Progress on adjusting thickness of a film with (110) faces to bring the surface energy of AlAs (zinc blende) to a target value

For AlAs (zinc blende), the task is to tune the thickness of a film with (110) faces until the surface energy is 0.669 J/m², within 0.007 J/m². Each setting is calculated with PBEsol in GPAW. The calculations can be done at 4, 8, 12.1 and 16.1 Å and at no other settings.

The first run, at 16.1 Å, gives 0.812 J/m². The first run already used the setting at the end of the range, and its value came out too high. Only settings on one side remain, so the next run used 8 Å, which gave 0.800 J/m². Since the last step did not go far enough, the next setting is 4 Å, further in the same direction, with a result of 0.671 J/m². That result falls inside the tolerance, and the search ends after three runs.

Here is the full list of runs described in this section, in the order in which they were carried out.

| thickness (Å) | surface energy (J/m²) |
|---|---|
| 16.1 | 0.812 |
| 8 | 0.800 |
| 4 | 0.671 |